This part of the work searches over biaxial strain in the (100) plane for Al4CoNi3 (Pmmm) until its density matches 5.88 g/cm³ to within 0.01 g/cm³, using MACE-MPA-0 calculations in MACE. The available settings are -1, 0, +1 and +2 %, and nothing in between can be run.

First up is the run at 0 %, which gives 5.98 g/cm³. So far the result is too high. Since stretching a crystal usually lowers its density, we moved to +1 % next, and that gave 5.93 g/cm³. The linear estimate from the two most recent runs is about +2.0 %, so we went to the nearest available setting, +2 %. That gives 5.88 g/cm³. That is within the tolerance, so the search ends here after three runs.